Search for the pressure at which SnS2 (CdI2 type) reaches a given phonon-limited hole mobility at 300 K

Goal: a phonon-limited hole mobility at 300 K of 27.18 cm²/(V s) for SnS2 (CdI2 type), within 0.70 cm²/(V s), by varying the pressure. All runs use PBE+D3(BJ) in Quantum ESPRESSO. The mobility also draws on other calculations: HSE06 bands from VASP, and GGA electron–phonon couplings from Quantum ESPRESSO. The available settings are 0, 0.5, 1 and 1.5 GPa. Runs at other settings are not possible.

The first run, at 0 GPa, gives 17.49 cm²/(V s). The value from the first run, made at an end of the range, is too low. The settings left all lie on one side. The next run uses 0.5 GPa and yields 22.31 cm²/(V s). A straight line through the last two runs reaches the target at about 1.01 GPa. The nearest available setting, 1 GPa, gives 26.74 cm²/(V s). This meets the target 27.18 cm²/(V s) within the tolerance. The search ends here, after three runs.